**Solving for the strain along [110] under uniaxial stress at which SrLi4Se2Br2 (P4/mmm) reaches a target band gap**

The strain along [110] under uniaxial stress is varied for SrLi4Se2Br2 (P4/mmm). The aim is a band gap of 3.650 eV, with a tolerance of 0.004 eV. GPAW 26.7.0 computes each run with HSE06@PBE. A separate relaxation with PBE gave the crystal structures. The available settings are -1.5, -0.75, 0, +0.75 and +1.5 %. No others can be used.

At +0.75 %, the first run yields 3.675 eV. The result exceeds the target. We need a second point to see the trend. At -0.75 %, the value is 3.718 eV. Draw a straight line through the last two points. It meets the target near +1.62 %. At +1.5 %, the closest setting, we get 3.652 eV. This is close enough. The search is complete after three runs.

Below is the complete list of runs, in the order in which they were done.

```
strain (%)  band gap (eV)
0.75                3.675
-0.75               3.718
1.5                 3.652
```